I want to find which of the 11 crystals that contain tungsten reaches a volume per atom of 13.7 Å³, within 0.2 Å³. To answer this I calculate one candidate at a time with BEEF-vdW in VASP.

The mean atomic mass is already known for every candidate and is listed below.

```
candidate	structure	mean atomic mass (u)
PtWMo2	Amm2	142.71
WP2	C2/m	81.93
TiW2CN2	Cm	75.93
Zr2HfW3N6	P3	83.04
W2SiGe3	Amm2	102.28
Ni4WMo3S16	C2	50.81
TiWSi4	F222	57.34
W2Si3Ge	Amm2	87.43
Ta2PtW	Ama2	185.20
WMo2Te4Se2	P3m1	116.01
HfWSi	Pnma	130.14
```

My choice follows a trend from earlier results for crystals that contain tungsten: a higher mean atomic mass mostly means a larger volume per atom.

The first calculation, for W2SiGe3, gives a volume per atom of 15.0 Å³. The value lies above the target, which points to a lower mean atomic mass. The next candidate is W2Si3Ge, with 87.43 u, and it yields 14.1 Å³. A straight line through the last two results puts the target at a mean atomic mass of about 80.83 u. Of the remaining candidates, WP2 comes nearest (81.93 u), and it gives 14.8 Å³. The rule of thumb fails for WP2, whose result is further from the target. I note that mean atomic mass is not decisive and go on. Since the result is above the target, I picked a crystal with a lower mean atomic mass: TiWSi4, at 57.34 u. It gives 13.8 Å³. The result meets the target value 13.7 Å³, so this is the crystal I was looking for.